Which of 13 crystals that contain arsenic has a mean nearest-neighbour distance of 1.9380 Å, within 0.0300 Å? To answer this, the mean nearest-neighbour distance was calculated one candidate at a time using PBEsol in the unnamed code. For each candidate, the mean atomic mass is already known, as shown in the table below.

```
candidate       structure  mean atomic mass (u)
InBAsP               Pmm2                 57.88
GaIn4As5              R3m                 90.36
In5As2P3             Imm2                 81.69
AlGa2InSb2As2          Pm                 84.33
AlSbAsN               R3m                 59.42
Al4GaIn5Sb8As2         C2                 93.78
Ga3AsN4              P3m1                 42.51
Al4In2Sb4AsP           Cm                 77.54
AlGa4InAs2P4           Cm                 57.87
GaInSbAs               Cm                 95.31
Sr2ZnAsP           Cmc2_1                 69.30
NbAsO4                P-1                 38.64
Ga3In2As2N3            C2                 63.07
```

Earlier results for crystals that contain arsenic show that those with a higher mean atomic mass mostly also have a larger mean nearest-neighbour distance, and this trend was used to guide the choice of candidates. Starting with AlGa4InAs2P4, the mean nearest-neighbour distance comes out as 2.3865 Å. Since the result is too high, I chose a crystal with a lower mean atomic mass next, namely NbAsO4 (38.64 u), and it gives 1.8241 Å. Drawing a straight line through the last two results, the target would be reached at a mean atomic mass of about 42.53 u, so the nearest remaining candidate, Ga3AsN4 (42.51 u), was calculated next and gives 1.9551 Å. Since this result lies within the tolerance, this crystal is the one being looked for, and the search was complete after three runs.